**Searching crystals of three elements for a given effective hole mass**

This page records a search among 13 crystals of three elements for an effective hole mass of 0.36 mₑ (tolerance 0.08 mₑ). Each candidate was calculated individually with LAK as implemented in VASP 6.6.1. Structural relaxation was carried out beforehand with r2SCAN, and the resulting structures were used without further change. Earlier calculations provide the minimum direct gap for every candidate, as given in the following table.

<table>
<tr><th>candidate</th><th>minimum direct gap (eV)</th></tr>
<tr><td>Sc4AlN5 (Immm)</td><td>1.39</td></tr>
<tr><td>Pb6Te5Se (P-3m1)</td><td>1.17</td></tr>
<tr><td>Al2SbAs (R3m)</td><td>1.30</td></tr>
<tr><td>CrMoO6 (Amm2)</td><td>2.17</td></tr>
<tr><td>Au3AsSe3 (R3c)</td><td>1.75</td></tr>
<tr><td>Zr2GeO6 (P-3m1)</td><td>2.94</td></tr>
<tr><td>Al4Sb3As (Amm2)</td><td>1.10</td></tr>
<tr><td>Mg8Te7Se (Pmm2)</td><td>3.06</td></tr>
<tr><td>CsPbI3 (P4/mbm)</td><td>2.01</td></tr>
<tr><td>Al4GaP5 (Imm2)</td><td>2.39</td></tr>
<tr><td>La3AlO6 (Amm2)</td><td>3.60</td></tr>
<tr><td>SiGeO4 (P312)</td><td>5.03</td></tr>
<tr><td>Cd4HgTe5 (I-4)</td><td>0.94</td></tr>
</table>

Within crystals of three elements, the minimum direct gap and the effective hole mass have mostly risen together in earlier results, those with a larger minimum direct gap having a larger effective hole mass. The next candidate is chosen accordingly.

The search begins with Cd4HgTe5, which gives 0.18 mₑ.

As the result falls short of the target, the search moves to a larger minimum direct gap. The next candidate, Al4Sb3As (1.10 eV), yields 0.23 mₑ.

To raise the result, a candidate with a larger minimum direct gap is needed. Pb6Te5Se, at 1.17 eV, gives 0.14 mₑ.

Contrary to the rule of thumb, the result for Pb6Te5Se moved away from the target, so the minimum direct gap is evidently not the only factor. The search continues. As the result falls short of the target, the search moves to a larger minimum direct gap. The next candidate, Sc4AlN5 (1.39 eV), yields 0.40 mₑ.

The result falls within the tolerance, so this crystal is the one that was looked for, and the search ends after four runs.